# Finding the biaxial strain in the (001) plane at which NaBr (rock salt) reaches a target minimum direct gap

Using CP2K 2026.2 with PBE+D3(BJ), we search for the biaxial strain in the (001) plane that gives NaBr (rock salt) a minimum direct gap of 4.32 eV, accepting any result within 0.01 eV of this value. Only the settings -3.6, -2.4, -1.2 and 0 % are admissible in the runs, which means that the search proceeds over these values alone.

Starting at 0 %, we obtain 4.21 eV.

The extreme setting used in the first run produced a value that was too low, which leaves only one side of the range open. The run with −2.4 % follows and gives 4.32 eV.

That is close enough to the target, so the search stops at this point, having taken two runs.